The aim is to identify the volume per atom for which Nb (bcc) exhibits a pressure of -10.1 GPa within 0.7 GPa. The calculations employ revPBE+D4 as implemented in VASP 6.6.1. Calculations could be carried out only at 16.954, 17.937, 18.919, 19.41 and 19.903 Å³.

An initial calculation at 18.919 Å³ yields -8.3 GPa. The current value is too high. As a smaller volume means a higher pressure, the appropriate next setting is 19.903 Å³, for which the calculation returned -14.6 GPa. A linear estimate based on the last two runs places the target near 19.20 Å³. The closest available setting is 19.41 Å³, which yields -11.6 GPa. Although 18.919 Å³ and 19.41 Å³ are neighbouring settings whose results enclose the target of -10.1 GPa, both remain outside the tolerance. The search therefore ends without a match. The closest result, -11.6 GPa, belongs to 19.41 Å³, and interpolation suggests that the target would be reached at about 19.19 Å³.

The table below lists each of the runs discussed, in the order of execution.

```
volume per atom (Å³)  pressure (GPa)
18.919                          -8.3
19.903                         -14.6
19.41                          -11.6
```